## Finding a desired elastic constant C12 among crystals that contain gallium

We search 15 crystals that contain gallium for an elastic constant C12 of 36.5 GPa. The tolerance is 1.0 GPa. Candidates are calculated one after the other with LDA in CP2K.

For each candidate, the formation energy is known from earlier calculations. The values are as follows.

\begin{tabular}{lr}
\hline
candidate & formation energy (eV/atom) \\
\hline
GaAgSe2 (I-42d) & -0.407 \\
GaIn2SbP2 (P3m1) & -0.203 \\
AlGaIn2Sb4 (R3m) & -0.120 \\
Ga2InBi2P (I-4m2) & -0.008 \\
Al2GaAs3 (P3m1) & -0.443 \\
GaSb (wurtzite) & -0.140 \\
GaSbTe2Se (R3m) & -0.202 \\
Ga7AsP6 (R3m) & -0.409 \\
AlGaIn2O6 (P-6m2) & -2.271 \\
GaIn2Bi2P (I-4m2) & -0.019 \\
GaTlGe2Te2 (R3m) & -0.090 \\
Ga4Se3S (P3m1) & -0.610 \\
Al3GaSbAs3 (R3m) & -0.351 \\
Al3GaBiAs3 (R3m) & -0.280 \\
GaAlSb2 (P3m1) & -0.163 \\
\hline
\end{tabular}

This trend holds for crystals that contain gallium in earlier results: a higher formation energy mostly means a lower elastic constant C12. It guides the next choice.

1. The first candidate is Ga2InBi2P. Its elastic constant C12 comes out at 35.0 GPa.
2. Since this is too low, a crystal with a lower formation energy is taken next: GaIn2Bi2P, with a formation energy of -0.019 eV/atom, which gives 28.1 GPa.
3. GaIn2Bi2P breaks the rule of thumb. Its result lies further from the target. Other factors besides formation energy matter. The search continues. Since the value is too low, we try GaSb. Its formation energy of -0.140 eV/atom is lower. The result is 35.8 GPa.

The tolerance is met. The search is complete after three runs.